The density of LuAl2BiO6 (Fm-3m) depends on the pressure, and the task is to find the setting at which it equals 9.077 g/cm³ within 0.020 g/cm³. All calculations use r2SCAN in VASP. It should be kept in mind that the runs are restricted to the settings 0, 3, 6 and 9 GPa.

As a starting point, a run at 6 GPa yields 8.971 g/cm³. So far the value is too low. Since pressure raises the density, the next setting should lie on the side that corrects this, and 9 GPa was chosen. It gave 9.079 g/cm³. This is within the tolerance, and the search ends here after two runs.